## Choosing the pressure for a wanted volume per atom of PI3 (R-3)

Aim: find the pressure at which PI3 (R-3) has a volume per atom of 29.1 Å³, within 0.5 Å³, using CHGNet 0.3.0+D3(BJ) in the chgnet package. Calculations can be done at 0, 2, 4 and 8 GPa and at no other settings.

At 0 GPa, the first run gives 37.7 Å³.

The value so far is too high. Since pressure lowers the volume per atom, the next run uses 4 GPa, which gives 29.4 Å³.

The target, 29.1 Å³, is reached within tolerance, so the search ends here after two runs.